### Screening crystals that contain copper by maximum zone-centre phonon frequency without LO shift

The target is a maximum zone-centre phonon frequency without LO shift of 752.8 cm⁻¹, with a tolerance of 20.0 cm⁻¹. We compute candidates from 10 crystals that contain copper one after the other, using N12 in VASP.

For each candidate, the mean nearest-neighbour distance is known from earlier calculations. The table lists these values.

| candidate | mean nearest-neighbour distance (Å) |
|---|---|
| InCuSe2 (P3m1) | 2.47 |
| NiCuPdSb (Pmmm) | 2.65 |
| Cu3Pd (I4/mmm) | 2.59 |
| InNiCuPd (Pmmm) | 2.65 |
| Cu2ZnSnS4 (I-42m) | 2.31 |
| CuBC4N4 (P-43m) | 1.27 |
| MgCu2GeSe4 (I-42m) | 2.42 |
| InCuSe2 (I-42d) | 2.47 |
| BeCu3O4 (P-43m) | 1.75 |
| BeCu3Te4 (P-43m) | 2.44 |

Among crystals that contain copper, a larger mean nearest-neighbour distance has mostly gone together with a lower maximum zone-centre phonon frequency without LO shift in earlier results, and the search makes use of this.

For NiCuPdSb, the first candidate, we obtain a maximum zone-centre phonon frequency without LO shift of 217.1 cm⁻¹. This is too low, so we take a crystal with a smaller mean nearest-neighbour distance next: Cu2ZnSnS4, whose mean nearest-neighbour distance is 2.31 Å. It gives 350.6 cm⁻¹. A linear estimate from the last two results places the target near a mean nearest-neighbour distance of 1.29 Å. We take CuBC4N4, the closest remaining candidate at 1.27 Å, and obtain 2361.6 cm⁻¹. Since the result is too high, we go to a larger mean nearest-neighbour distance: BeCu3O4, at 1.75 Å, gives 762.7 cm⁻¹. This crystal is the one the search looks for, and the search ends after four runs.